Looking through crystals of space group P4/mmm that contain oxygen for a given maximum zone-centre phonon frequency without LO shift

Among 9 crystals of space group P4/mmm that contain oxygen, I searched for one with a maximum zone-centre phonon frequency without LO shift of 879.0 cm⁻¹, to within 20.0 cm⁻¹, calculating candidates one by one with PBE in GPAW.

Earlier calculations give the following bulk modulus for the candidates:

```
candidate  bulk modulus (GPa)
ZrPbSeO2               100.05
TiPbTeO2                86.73
TiPbSO2                117.24
Ba2InAgO4               77.72
Na2TaNbO6              187.35
MgZnO2                 160.11
TiGe2SnO6              168.08
SrTi2SnO6              173.04
Ba2ZrSnO6              144.61
```

The choice is guided by earlier results for crystals of space group P4/mmm that contain oxygen, where a higher bulk modulus has mostly come with a higher maximum zone-centre phonon frequency without LO shift. My first calculation is for TiPbTeO2. The result is 336.0 cm⁻¹. That is too low, so I take a crystal with a higher bulk modulus: Na2TaNbO6, with 187.35 GPa. It gives 892.8 cm⁻¹. This crystal meets the target within the tolerance, and I stopped after two runs.